The biaxial strain in the (100) plane at which the density of ZrHfO4 (P-4m2) attains 8.039 g/cm³, to within 0.030 g/cm³, is to be determined. For this purpose, calculations are carried out with r2SCAN using the unnamed code. The settings open to calculation are restricted to -3, -1.5, 0, +1.5 and +3 %.

A value of 8.401 g/cm³ results from the first run, at −1.5 %.

Because the current result is too high and stretching a crystal usually lowers its density, the search proceeds to 0 %. The value found there is 8.249 g/cm³.

A linear estimate from the last two runs places the target at about +2.1 %. The run is therefore made at +1.5 %, the nearest available setting, and yields 8.101 g/cm³.

The direction of the last step was correct, but its size was too small. At +3 %, further along, 7.958 g/cm³ is obtained.

No setting meets the tolerance. The settings +1.5 % and +3 % are neighbours, and their results enclose the target of 8.039 g/cm³ without either coming close enough. Of the two, +1.5 % comes closest, giving 8.101 g/cm³. Interpolating linearly between them, the target would be reached at about +2.2 %.